**Finding the share of Al replaced by Sb that gives AlRu (CsCl type) the wanted lattice parameter a**

We look for the share of Al replaced by Sb that gives AlRu (CsCl type) a lattice parameter a of 3.009 Å, within 0.003 Å. Each run is an r2SCAN+SOC calculation in the unnamed code. You can run the calculation at 0, 6.25, 12.5 and 25 %, but at no other setting.

At 0 %, the first run gives 2.982 Å.

The result of the first run, at an end setting, is too low. This leaves settings on one side only. So 12.5 % is the next choice. It gives 3.010 Å.

The result is within the tolerance. The search is done.

If we interpolate between the runs, we get exactly 3.009 Å at about 12.05 %.